The aim is to locate the biaxial strain in the (001) plane for which the volume per atom of AlCuSe2 (I-42d) comes to 21.54 Å³ within 0.03 Å³, using PBEsol in VASP 6.6.1. Keep in mind that the available settings are limited to -1.5, 0, +1.5 and +3 %.

The search begins at 0 %, which gives 21.33 Å³. At this point the result is too low. We know that stretching a crystal usually gives it more volume, so the search moves to +1.5 %, and that run gives 21.56 Å³. The result is within the tolerance, which ends the search after two runs. An interpolation between the calculated points places exactly 21.54 Å³ at about +1.37 %.